Calculations with LDA in GPAW determine the pressure that brings the maximum zone-centre phonon frequency without LO shift of TaC (rock salt) to 601.6 cm⁻¹ within 2.0 cm⁻¹. Runs are possible only at 0, 4, 8, 12 and 16 GPa.

At 0 GPa the value is 568.2 cm⁻¹.

The first run used the extreme setting, and its value was too low, so only settings on one side remain. Next is 4 GPa, giving 580.1 cm⁻¹.

The last two runs, joined by a straight line, put the target near 11.2 GPa. At 12 GPa, the closest setting available: 602.4 cm⁻¹.

The search is complete after three runs, as this result lies within tolerance.